Finding the biaxial strain in the (001) plane that gives CuO (P4_2/mmc) a chosen Fermi velocity

This page records a search for the biaxial strain in the (001) plane at which the Fermi velocity of CuO (P4_2/mmc) comes to 3.006 ×10⁵ m/s, with a tolerance of 0.006 ×10⁵ m/s. All runs use PBE in VASP. Any answer must be taken from the settings that can actually be run, which are 0, +1, +2 and +3 %.

The first run, at +1 %, gives 2.968 ×10⁵ m/s.

That falls short of the target. To find out which way to go, we add a run at +2 %, and it gives 3.009 ×10⁵ m/s. The result lies within the tolerance, which ends the search after two runs.